YAl3 (P6_3/mmc): finding the biaxial strain in the (0001) plane that gives the wanted maximum zone-centre phonon frequency without LO shift

I want to know at which biaxial strain in the (0001) plane the maximum zone-centre phonon frequency without LO shift of YAl3 (P6_3/mmc) reaches 331 cm⁻¹, within 1 cm⁻¹. I answer this with r2SCAN calculations in VASP. The available runs cover -3.6, -2.4, -1.2 and 0 % and nothing in between.

I start at 0 % and get 342 cm⁻¹. My first run used a setting at one end of the available range, and the value came out too high. That left only the settings on one side. I ran −1.2 % next, and it gave 337 cm⁻¹. A straight line through the last two runs reaches the target at about −2.6 %. The nearest setting available is −2.4 %, which gives 331 cm⁻¹. That is close enough, so no further runs were needed.